This search looks for the pressure that brings the band gap of CdPbTe2 (P3m1) to 0.49 eV, within 0.01 eV, using LDA in Quantum ESPRESSO. Possible settings: 0, 0.5, 1, 1.5 and 2 GPa only.

A first calculation at 0 GPa yields 0.54 eV. 1 GPa comes next, because the first run, made at an extreme setting, gave too high a value and left settings on one side only. Result: 0.43 eV.

Following a straight line through the last two runs, about 0.45 GPa should hit the target. At 0.5 GPa, the nearest setting available, the result is 0.49 eV. The search ends with this run, as the result lies within the tolerance.